This section finds, by r2SCAN calculations in the unnamed code, the pressure at which the shortest interatomic distance of ScBi (rock salt) comes within 0.01 Å of 3.02 Å. Calculations are available only at -2, -1, 0, 0.9, 2.1, 4.5, 9, 15, 22.5 and 30 GPa.

The search begins at 0 GPa with a result of 3.00 Å. The result is too low. The next setting, −2 GPa, was taken on the side indicated by the fact that pressure usually brings the atoms closer together. It gave 3.04 Å.

The straight line through the previous two results meets the target at roughly −1.00 GPa, so the next run is at −1 GPa, the closest setting available. It gives 3.02 Å. This satisfies the tolerance for the target value 3.02 Å, and the search ends after three runs.

Runs are tabulated below in the sequence in which they were performed.

```
pressure (GPa)	shortest distance (Å)
0	3.00
-2	3.04
-1	3.02
```